## Finding the shear strain between [100] and [010] that gives VCoSi (Pnma) a target mean nearest-neighbour distance

For VCoSi (Pnma), we search for the shear strain between [100] and [010] that gives a mean nearest-neighbour distance of 2.2823 Å within 0.0020 Å, using r2SCAN in VASP 6.6.1. For this question, the data set offers runs at 0, +1.8, +3.6 and +5.4 % and nowhere else.

We start at 0 % and obtain 2.3156 Å. A value that is too high at the outermost setting leaves only one direction open. The search therefore tries +3.6 % next and obtains 2.2930 Å. A straight line through the last two runs reaches the target at about +5.3 %. The nearest available setting is +5.4 %, which gives 2.2819 Å. The target, 2.2823 Å, is reached within the tolerance, and the search stops.